Matching a target density among crystals that contain sulfur

Question: which of 15 crystals that contain sulfur reaches a density of 3.906 g/cm³, within 0.200 g/cm³? Candidates are taken one by one and calculated with PET-MAD-S 1.6 in UPET. Below, the candidates are listed with their known mean atomic masses.

```
candidate           structure  mean atomic mass (u)
CuAgGe2P2S2                Pm                    55
CsRbPt3S4                Fmm2                   104
Ta2NbWS8                 P2/m                    75
Nb2SeS                  P-6m2                    74
CdCu3S4                  P3m1                    54
Mg5Se2S3                   Cm                    38
PtS                  P4_2/mmc                   114
KTaS3        cubic perovskite                    63
Ge3TeS2                 P-3m1                    68
MgCu2SnS4                 I-4                    50
Ni3S4                    C2/m                    43
Mg6AlB3S12                 Pm                    27
MgInS2I                  P2/m                    66
Zr4Se3S5                   P1                    64
Cd2SO                  P4/mmm                    68
```

In previous results for crystals that contain sulfur, the density is mostly higher when the mean atomic mass is higher. That trend guides which candidate to try.

The first candidate is Mg5Se2S3, with a density of 2.588 g/cm³.

Below the target. Next is CuAgGe2P2S2, with a mean atomic mass of 55 u, which is higher. The calculation gives 4.539 g/cm³.

The linear estimate from the last two results is a mean atomic mass of about 49 u. The closest remaining candidate is MgCu2SnS4 (50 u). It gives 4.008 g/cm³.

This crystal is the one that was looked for, so the search stops here.